Here the question is at what strain along [010] under uniaxial stress the band gap of AlGa3O6 (Cm) comes to 2.584 eV within 0.007 eV, and it is answered by LDA calculations run in SIESTA 5.4.2. Structural relaxation had been carried out separately with PBEsol, prior to the calculations reported here. Only the settings -2, -1, 0, +1 and +2 % were accessible in the calculations.

A value of 2.633 eV is obtained in the first run, at 0 %. This is above the target, and since a single run does not show which direction to take, a second run follows at +2 %, giving 2.564 eV.

A straight line through the last two runs reaches the target at about +1.4 %. The nearest available setting is +1 %, which gives 2.600 eV. Between the adjacent settings +1 % and +2 % the results enclose 2.584 eV without either lying within the tolerance. A linear estimate between them gives about +1.4 %. The closest of the computed results is 2.600 eV, obtained for +1 %.